### Selecting one of the crystals of space group P-42m by elastic constant C11

This section searches 9 crystals of space group P-42m for one with an elastic constant C11 of 90.1 GPa within 5.0 GPa. Each candidate's elastic constant C11 is calculated in turn with SevenNet-l3i5, using SevenNet 0.13.0. Earlier calculations give the following values of formation energy for the candidates.

<table>
<tr><th>candidate</th><th>formation energy (eV/atom)</th></tr>
<tr><td>Ga2InSbN4</td><td>0.01</td></tr>
<tr><td>Si6SnC</td><td>0.20</td></tr>
<tr><td>Si6SnPb</td><td>0.26</td></tr>
<tr><td>HfNb3O8</td><td>-2.59</td></tr>
<tr><td>ZrHf2TiS8</td><td>-1.26</td></tr>
<tr><td>YAl2GaN4</td><td>-1.03</td></tr>
<tr><td>Al2GaAsN4</td><td>-0.52</td></tr>
<tr><td>YAlGa2N4</td><td>-0.82</td></tr>
<tr><td>TaCuAg2Te4</td><td>-0.27</td></tr>
</table>

For crystals of space group P-42m, previous results indicate that the elastic constant C11 is mostly lower where the formation energy is higher, and the search makes use of this.

The first candidate is YAlGa2N4, whose elastic constant C11 comes out at 203.2 GPa. The result lies above the target. The next choice, Si6SnPb, has a higher formation energy of 0.26 eV/atom and gives 89.7 GPa. This crystal is therefore the one being looked for.